Out of 11 crystals of four elements we seek one whose minimum optical phonon frequency is 47 cm⁻¹ to within 3 cm⁻¹, computing the minimum optical phonon frequency for one candidate at a time with PET-OMat-S in UPET.

Earlier calculations give the bulk modulus for every candidate, as the following table shows.

| candidate | structure | bulk modulus (GPa) |
|---|---|---|
| LuMnIn2Ni4 | R-3m | 112.8 |
| AlIn3SbAs3 | R3m | 46.8 |
| Zn2SiSnP4 | I-4 | 72.6 |
| Al8Ni5Cu2Rh | Cmmm | 151.2 |
| YSc2In2N5 | I4mm | 163.7 |
| In6Sb3As2P | P3m1 | 42.1 |
| Na2CoRuO4 | C2/m | 93.6 |
| CoCu2Pt2Rh | Pmm2 | 190.9 |
| LiLu4InS8 | F-43m | 56.2 |
| Al6Co2RhIr3 | P-3m1 | 201.7 |
| InNiPdSb | Pmn2_1 | 90.1 |

The choice of candidates is guided by a trend seen in earlier results for crystals of four elements: where the bulk modulus is higher, the minimum optical phonon frequency is mostly higher as well.

The first run is for InNiPdSb and gives 53 cm⁻¹. The value is too high, so the search turns to a lower bulk modulus: Zn2SiSnP4, at 72.6 GPa, gives 95 cm⁻¹. With Zn2SiSnP4 the value moved away from the target, contrary to the rule of thumb. The bulk modulus evidently does not decide everything, and the search goes on. Because the last result exceeds the target, In6Sb3As2P is taken next for its lower bulk modulus of 42.1 GPa. Its result is 23 cm⁻¹. From the last two points, a straight line suggests a bulk modulus of about 52.3 GPa. Among those left, LiLu4InS8 is closest at 56.2 GPa. Its result is 48 cm⁻¹. That is within the tolerance, so this is the crystal the search was meant to find.